Using PET-MAD-S 1.6 in UPET 0.3.1, we look for the biaxial strain in the (0001) plane at which the volume per atom of Al3GaInAs5 (R3m) comes to 24.48 Å³, with a tolerance of 0.04 Å³. We can only run the calculations at -0.75, 0, +0.75 and +1.5 %.

The search starts at -0.75 %, where the result is 23.69 Å³. The current value is too low, and stretching a crystal usually gives it more volume. The next setting is therefore +0.75 %. It returns 24.23 Å³. A straight line through the last two runs reaches the target at about +1.44 %. The nearest available setting is +1.5 %, which gives 24.50 Å³. This meets the target of 24.48 Å³ within the tolerance, and the search finishes after three runs.

Here are all the runs described above, listed from first to last:

| strain (%) | volume per atom (Å³) |
|---|---|
| -0.75 | 23.69 |
| 0.75 | 24.23 |
| 1.5 | 24.50 |